### Selecting among crystals of four elements by formation energy

Calculations with PBEsol in Quantum ESPRESSO 7.5 are run on one candidate at a time to find which of 12 crystals of four elements has a formation energy of -0.948 eV/atom, within 0.080 eV/atom. For each candidate, the mean nearest-neighbour distance is already available from earlier calculations and is collected in the table that follows.

\begin{tabular}{lr}
\hline
candidate & mean nearest-neighbour distance (Å) \\
\hline
ScAl2InN4 (Cm) & 1.9440 \\
LiScNbS4 (P2/m) & 2.4827 \\
Fe3CoNiPd (Amm2) & 2.4830 \\
TaNb2V3N6 (P31m) & 1.8924 \\
TiNi4SiO8 (F-43m) & 1.8242 \\
LiGePO4 (I-4) & 1.7119 \\
K2TaNbO6 (Pm) & 2.1075 \\
Zn3Cd2Te2S3 (R3m) & 2.4351 \\
TiTa2Nb2N5 (P-6m2) & 2.1947 \\
Si2Ge2PbC (Imm2) & 2.2204 \\
CdHg4Te4Se (R3m) & 2.7710 \\
Zr2Si3GeN8 (R-3m) & 1.9493 \\
\hline
\end{tabular}

Among crystals of four elements, earlier results indicate that a larger mean nearest-neighbour distance mostly goes with a higher formation energy, so the search was steered by the mean nearest-neighbour distance of each candidate.

Calculating Zn3Cd2Te2S3 first yields a formation energy of -0.510 eV/atom. That result is too high, so the next candidate is a crystal with a smaller mean nearest-neighbour distance: Si2Ge2PbC, whose mean nearest-neighbour distance is 2.2204 Å. It gives 0.436 eV/atom. The result for Si2Ge2PbC moved away from the target, against the rule of thumb, which shows that the mean nearest-neighbour distance is not all that matters. The search continues from here. Since the value lies above the target, the search moves to a smaller mean nearest-neighbour distance and takes LiGePO4 (1.7119 Å), which yields -1.945 eV/atom. Drawing a straight line through the two most recent results places the target near a mean nearest-neighbour distance of 1.9248 Å. The nearest remaining candidate is ScAl2InN4 (1.9440 Å), which yields -1.103 eV/atom. The last two results, joined by a straight line, point to a mean nearest-neighbour distance of about 1.9867 Å. Since Zr2Si3GeN8 comes nearest among those left, with 1.9493 Å, it is calculated next and gives -0.945 eV/atom. With this the search ended, since this crystal meets the target of -0.948 eV/atom, after five runs in total.